Question: at which share of Se replaced by Te does the mean nearest-neighbour distance of ZnSe (zinc blende) reach 2.578 Å, within 0.010 Å? We answer this with PBE calculations in ABINIT. Runs are only possible at 0, 25, 50, 75 and 100 %.

The first run, at 100 %, gives 2.678 Å. The opening run used one end of the settings. Its value is above what we want. Only the settings on one side can help now. With 75 %, the result is 2.584 Å. That is within the tolerance of the target. The search ends here.